Which of 14 crystals that contain rubidium has a mean nearest-neighbour distance of 1.8802 Å, within 0.0600 Å? We calculated the mean nearest-neighbour distance with PET-MAD-S 1.6 in UPET, one candidate at a time.

The mean atomic mass of each candidate is already known and is listed below.

```
candidate,structure,mean atomic mass (u)
CsRb3Au4,Im-3m,147.15
Rb6Br4O,R-3c,77.13
RbI3,I4/mmm,116.54
Rb2PbClF6,Fm-3m,52.76
RbGeCl3,P2_1/m,52.89
Rb12IBr10Cl,C2/m,82.79
Rb4NbGaF12,P-3m1,40.69
RbCdH2I3O,Cc,74.57
RbK3ZnP2,R3m,47.16
RbGeIBr2,P4/mmm,88.96
RbCu4Te3,P4/mmm,90.31
Rb2CdCl4,I4/mmm,60.74
RbPbIBrCl,Pmmm,106.98
RbKAs2F12,P-1,31.40
```

The choice of candidates was guided by earlier results for crystals that contain rubidium, in which a higher mean atomic mass mostly goes with a larger mean nearest-neighbour distance.

The search started with Rb2CdCl4, whose mean nearest-neighbour distance comes out as 2.7889 Å. The value lies above the target. The next candidate, RbKAs2F12, has a lower mean atomic mass of 31.40 u and gives 1.8858 Å. The result for RbKAs2F12, 1.8858 Å, lies within the tolerance, and the search ends after two runs.